# Which of the crystals that contain aluminium has the effective hole mass we want

We search 13 crystals that contain aluminium for an effective hole mass of 0.82 mₑ, within 0.02 mₑ, calculating one candidate at a time with RPBE in GPAW. We know the band gap of every candidate from earlier calculations. The table shows them.

| candidate | structure | band gap (eV) |
|---|---|---|
| LaLuAl2O6 | Fm-3m | 3.31 |
| LaScAl2O6 | Fm-3m | 1.74 |
| Al5InP6 | P3m1 | 1.28 |
| Al2AsP | Ima2 | 1.41 |
| ScAlGaBP4 | P1 | 0.95 |
| YScAl2O6 | R32 | 3.99 |
| Al2InSbAs2 | I-4m2 | 0.52 |
| AlInP2 | P-4m2 | 1.55 |
| Al2InSbP2 | I-4m2 | 0.90 |
| AlGa2BP4 | Pm | 0.80 |
| Al2AsP | R3m | 1.53 |
| Al2AsP | F-43m | 1.58 |
| Al3As2P | P3m1 | 1.54 |

For crystals that contain aluminium, earlier results tell us something useful: when the band gap is larger, the effective hole mass is mostly larger too. So we let the band gap steer the search.

Our first calculation, for AlGa2BP4, gives an effective hole mass of 0.30 mₑ. Since we're below the target, we try LaLuAl2O6, with its larger band gap of 3.31 eV. It gives 0.82 mₑ. This crystal meets 0.82 mₑ, and we need to look no further.